Choosing the biaxial strain in the (100) plane at which Ti2VCrC4 (C2/m) attains a required in-plane stress

For Ti2VCrC4 (C2/m), which biaxial strain in the (100) plane gives an in-plane stress of 9.38 GPa, within 1.00 GPa? We answer this with calculations in VASP 6.6.1, using r2SCAN. Calculations can be run only at the following settings: -1.6, -0.8, +0.8 and +1.6 %.

Starting at -0.8 %, we obtain -5.19 GPa. The value so far is too low. Since more stretching needs more tensile stress, the next setting to try is +1.6 %, which gives 9.45 GPa. With 9.45 GPa at +1.6 %, the result is close enough to 9.38 GPa, and the search ends after two runs. If we interpolate between the runs, the value of exactly 9.38 GPa corresponds to about +1.589 %.